At which pressure does the minimum direct gap of SrIBr (P4/nmm) reach 3.058 eV, within 0.006 eV? Calculations with PBE+D3(BJ) in Quantum ESPRESSO answer this. Only the values 0, 0.5, 1 and 1.5 GPa can be sampled in the calculations.

The first run, at 0 GPa, gives 3.173 eV. Run one used the outermost setting, and the value came out too high. The remaining settings are all on one side. The search moved to 1 GPa. This run gave 3.096 eV. A linear estimate from the last two runs puts the target near 1.49 GPa. The closest setting is 1.5 GPa. It gives 3.059 eV. This value is close enough to the target. The search is complete after three runs.